The question is which of 8 crystals that contain thallium reaches a volume per atom of 23.12 Å³, give or take 0.70 Å³. Each candidate gets its own MACE-MPA-0 calculation in MACE.

We already have the mean atomic mass for every candidate, listed below.

```
candidate	mean atomic mass (u)
ScZnTl (P6_3/mmc)	104.91
InTl2AgCl6 (P-3m1)	84.41
AlTlNi6N2 (P4/mmm)	61.15
TlAgS (Pnma)	114.77
Tl2CdSnTe4 (I-42m)	143.78
K2CrTlF6 (Fm-3m)	44.86
ScTlCu2O4 (P-3m1)	55.05
TlCu2S2 (I4/mmm)	79.12
```

Here's a helpful pattern: among crystals that contain thallium, the mean atomic mass and the volume per atom tend to rise together. A higher mean atomic mass mostly means a larger volume per atom.

The first candidate is ScTlCu2O4, which gives 14.45 Å³. This is too low. A crystal with a higher mean atomic mass is next. This is InTl2AgCl6, with a mean atomic mass of 84.41 u. It gives 31.31 Å³. A straight line through the last two results puts the target at a mean atomic mass of about 70.15 u. The closest remaining candidate is TlCu2S2, at 79.12 u, and it gives 19.98 Å³. If you put the results so far next to the rule that guided the search, the window for mean atomic mass is 79.12 u to 84.41 u. That's where the crystal we're after should be. The trouble is that none of the remaining candidates lands there. Our nearest result is for TlCu2S2: 19.98 Å³.